At what share of N replaced by O does AlB2PN2 (Cm) reach a lattice parameter c of 4.8213 Å, to within 0.0050 Å? Calculations with PBE+D3(BJ) in the unnamed plane-wave code can settle this. You can't pick an arbitrary value here. Runs are possible only at 0, 5, 8.33 and 12.5 %.

A first calculation at 0 % comes out at 4.8607 Å. Too high on the first try, and that try was already at one end of the range. So the remaining candidates all lie on one side, and the next run uses 8.33 %, giving 4.7895 Å. Fitting a straight line to the last two runs suggests 4.6 %. The closest setting on offer is 5 %, and the result is 4.8187 Å. The result is within the tolerance around the target, which ends the search after three runs.